This search looks among 11 crystals of space group Fdd2 for one whose density is 6.416 g/cm³ within 0.300 g/cm³, calculating candidates one by one with MACE-MPA-0 in MACE 0.3.16. The mean atomic mass is already known for every candidate and is listed in the table below.

| candidate | mean atomic mass (u) |
|---|---|
| VSiGe | 50.6 |
| Au2Se3 | 126.2 |
| Ag2O3 | 52.7 |
| TaNbN2 | 75.5 |
| Au2O3 | 88.4 |
| ZrP2S6 | 38.4 |
| TiP2S6 | 33.6 |
| Sr3As4 | 80.4 |
| Au2S3 | 98.0 |
| In2O3 | 55.5 |
| TaSiGe | 93.9 |

For crystals of space group Fdd2, earlier results indicate that the density is mostly higher where the mean atomic mass is higher, and the search made use of this.

The first calculation, for TiP2S6, yields 2.091 g/cm³. Since the result lies below the target, we turn to a crystal with a higher mean atomic mass, namely TaNbN2 (75.5 u), which yields 11.580 g/cm³. Following a linear estimate of about 52.7 u for the mean atomic mass, we choose Ag2O3, the closest remaining candidate at 52.7 u, and obtain 6.529 g/cm³. Its value matches the target of 6.416 g/cm³ within the tolerance, so this crystal is the one the search was looking for.